The question here is at which pressure the maximum zone-centre phonon frequency without LO shift of CaZn2O3 (P3m1) reaches 647 cm⁻¹, within 3 cm⁻¹. We answer it with PBEsol calculations in VASP. Only a fixed set of settings is available for runs, namely 0, 3, 6 and 12 GPa.

We start at 0 GPa and get 584 cm⁻¹. With the first run at one end of the range and its value too low, the remaining choices all lie on one side. Running 3 GPa gives 601 cm⁻¹.

A linear estimate based on the last two runs lands at about 11.1 GPa. The run at the nearest setting, 12 GPa, gives 648 cm⁻¹. This falls inside the tolerance, so the search is finished.